The aim was to find the biaxial strain in the (0001) plane for which the density of K3P (P6_3/mmc) equals 1.633 g/cm³ to within 0.005 g/cm³. To this end, PET-OMat-S calculations were run with UPET. Only the settings 0, +1.2, +2.4 and +3.6 % can be used for the runs.

The starting point was 0 %, for which 1.698 g/cm³ was found. So far the result is too high. It is known that stretching a crystal usually lowers its density. Accordingly, +1.2 % is chosen as the next setting, and 1.663 g/cm³ is obtained. The last two results, joined by a straight line, place the target at about +2.2 %. At +2.4 %, the nearest setting available, 1.630 g/cm³ was obtained. This lies within the tolerance, and the search is ended.